### Screening crystals of four elements by maximum zone-centre phonon frequency without LO shift

Question: which of 14 crystals of four elements has a maximum zone-centre phonon frequency without LO shift of 214.64 cm⁻¹, within 30.00 cm⁻¹? The maximum zone-centre phonon frequency without LO shift is calculated one candidate at a time with PET-MAD-S 1.6 in UPET. The table lists the mean atomic mass, known beforehand, for each candidate.

```
candidate           mean atomic mass (u)
Cu2AgAsSe4 (I-42m)                  78.2
Mg2Cd2Te3Se (R3m)                   91.9
In4AsP2N (R3m)                      76.3
AlGaInN3 (I4mm)                     42.3
GeBi2Te2Se2 (R3m)                  129.1
Zr4HgGeC2 (P-6m2)                   82.8
AlGaSeO6 (P-42_1m)                  30.2
Ti2RuWO8 (Cm)                       42.4
LiCu2SbS4 (I-42m)                   48.0
Au2SiPbS4 (I222)                    94.7
Ga2In4Sb3As3 (Cm)                   99.1
Si3Ge2PbC2 (Cm)                     57.6
Zr2Ti2CN3 (R-3m)                    41.5
AlGa3In2N6 (P3m1)                   45.8
```

For crystals of four elements, earlier results link mean atomic mass and maximum zone-centre phonon frequency without LO shift: where the mean atomic mass is higher, the maximum zone-centre phonon frequency without LO shift is mostly lower. This sets the order of the search.

Run 1, Ti2RuWO8: 854.29 cm⁻¹. Too high. GeBi2Te2Se2, whose mean atomic mass is 129.1 u, is higher in mean atomic mass and gives 172.51 cm⁻¹. To bring the value up, Ga2In4Sb3As3 is chosen for its lower mean atomic mass (99.1 u). Result: 226.76 cm⁻¹. The result is close enough to 214.64 cm⁻¹, and the search ends with this crystal.